## A search among crystals of three elements for a chosen mean nearest-neighbour distance

In this section, 12 crystals of three elements were searched for one with a mean nearest-neighbour distance of 2.53 Å to within 0.03 Å. The runs were made one after another with PBE in Quantum ESPRESSO. For every candidate, the mean atomic mass had been known beforehand. The values are given below.

```
candidate  structure  mean atomic mass (u)
GaNi2Ru      Heusler                  72.0
B3SbP2          Imm2                  36.0
Ti2VC3        I4/mmm                  30.5
ScInN2        P4/nmm                  46.9
GaInSb2         P3m1                 107.0
GaIn3S6           R3                  60.7
Ta2VOs       Heusler                 150.8
Nb4CN3            Pm                  53.2
GaIn3Bi4       P-43m                 156.3
Al3AsN2       Cmc2_1                  30.6
ZrAl4C4        P-3m1                  27.5
Ba3PbS4        Pm-3m                  93.4
```

For crystals of three elements, earlier work had found that the mean nearest-neighbour distance tended to be larger when the mean atomic mass was higher. This served as a guide in choosing candidates.

The first crystal calculated was ScInN2. Its mean nearest-neighbour distance came out at 2.25 Å. The result fell short of the target, and a candidate with a higher mean atomic mass was chosen, GaNi2Ru at 72.0 u. This gave 2.54 Å. It was thus the crystal that had been looked for, with a result matching the target of 2.53 Å.